The question is which of 10 crystals of space group I4/mmm that contain antimony has a volume per atom of 20.6 Å³, within 0.3 Å³. I answer it by calculating the candidates one after another with HSE06 in the unnamed code. For every candidate I already have the mean atomic mass, given in this table.

```
candidate   mean atomic mass (u)
GaNi4Sn2Sb                  83.0
InCu4Sn2Sb                  91.0
Gd2SbO2                     93.7
Ni4Sn2BiSb                 100.4
InNi4Sn2Sb                  88.6
Ni4AgSn2Sb                  87.7
Sb2SeO2                     70.9
Tl4Bi3Sb                   195.8
InAg4Sn2Sb                 113.2
InPd4Sn2Sb                 112.5
```

Earlier results for crystals of space group I4/mmm that contain antimony indicate that the volume per atom tends to be larger when the mean atomic mass is higher, so I chose candidates with this in mind.

Starting with Tl4Bi3Sb, I get 31.1 Å³ for the volume per atom.

Since the result is too high, I moved to InPd4Sn2Sb, whose mean atomic mass is lower at 112.5 u. The result is 20.6 Å³.

This crystal meets the target of 20.6 Å³, and I stopped the search here.